Find the thickness of a film with (11-20) faces for which the electron affinity of MgZnSeS (R3m) equals 3.283 eV, within 0.005 eV. The calculations use PBE+D3(BJ) and run in SIESTA 5.4.2. Before these calculations, the structures had been relaxed with PBEsol. Only the following settings can be computed: 4, 6, 8 and 10 Å.

At 10 Å, the first calculation gives 3.298 eV. Since the first run sits at the end of the range and gives a value that is too high, only one direction is open. We try 6 Å. This gives 3.107 eV. Now the target is bracketed by 6 Å and 10 Å. A run at 8 Å gives 3.286 eV. This is within the tolerance, so the search ends.